## Minimum direct gap of ZrMoO5 (I4mm) as a function of pressure

For ZrMoO5 (I4mm), the minimum direct gap is to be brought to 0.89 eV, within 0.03 eV, by choice of pressure. Each run is a calculation with LDA in SIESTA 5.4.2. The geometries come from an earlier relaxation with PBEsol. Admissible settings: 0, 4, 8 and 12 GPa. No intermediate values can be computed.

At 0 GPa, the first run yields 0.69 eV. The first run, made at the end of the available range, gave too low a value. This leaves the settings on one side only. Of these, 8 GPa is next, and it yields 0.82 eV.

A straight line through the last two runs reaches the target at about 12.3 GPa. The nearest available setting is 12 GPa, which gives 0.98 eV. No setting meets the tolerance. The target 0.89 eV lies between the results for 8 GPa and 12 GPa, which are neighbours, but neither result is close enough. The closest is 8 GPa, with 0.82 eV. A straight line between the two results reaches the target at about 9.8 GPa.